Screening of crystals that contain germanium for a target formation energy

Among 11 crystals that contain germanium, the one with a formation energy of 0.330 eV/atom, within 0.030 eV/atom, is sought. The formation energy is calculated for one candidate at a time with PW91 in VASP 6.6.1. Earlier calculations provide the volume per atom of every candidate, as summarised in the table below.

| candidate | volume per atom (Å³) |
|---|---|
| ZrGeO4 (P-4m2) | 11.01 |
| TaPt6SiGe (P-6) | 16.26 |
| Ge7C (Amm2) | 20.77 |
| GeBi2Te4 (I-4m2) | 34.31 |
| Si3Ge3Pb2 (Cm) | 26.68 |
| W2MoSiGe5 (C2) | 15.26 |
| TiNbSi2Ge2 (F222) | 15.44 |
| W2MoSi4Ge2 (C2) | 14.29 |
| WMoGe (R3m) | 16.22 |
| IrRuGe (P6_3/mmc) | 14.55 |
| Ge3Sn4C (P-43m) | 26.25 |

Candidates were chosen with reference to earlier results for crystals that contain germanium, which show that a larger volume per atom mostly goes with a higher formation energy.

A first calculation is performed for WMoGe and yields a formation energy of 0.286 eV/atom. With the result below the target, TaPt6SiGe is selected next for its larger volume per atom of 16.26 Å³. This yields -0.427 eV/atom. Against the expected tendency, TaPt6SiGe gives a value further from the target, so the volume per atom cannot be the sole criterion. Further calculations are performed. Since the value is too low, the search moves to a larger volume per atom. For Ge7C, with 20.77 Å³, 0.324 eV/atom is obtained. As this value lies within the tolerance of the target, the search among the crystals was concluded with this candidate.